# Locating the strain along a shortest lattice vector under uniaxial stress at which SnS2 (single layer) reaches a target band gap

For SnS2 (single layer), we search for the strain along a shortest lattice vector under uniaxial stress that brings the band gap to 1.90 eV within 0.01 eV. Each run is an r2SCAN+D3(BJ) calculation in the unnamed code. The choice is limited to 0, +1, +2 and +4 %. Runs at other settings are not possible.

At 0 %, the first calculation gives 1.97 eV. Because the first run already sat at the end of the range and came out too high, every remaining setting lies on one side of it. We therefore continued with +1 % and obtained 1.90 eV. That is close enough to the target of 1.90 eV, and the search stops after two runs.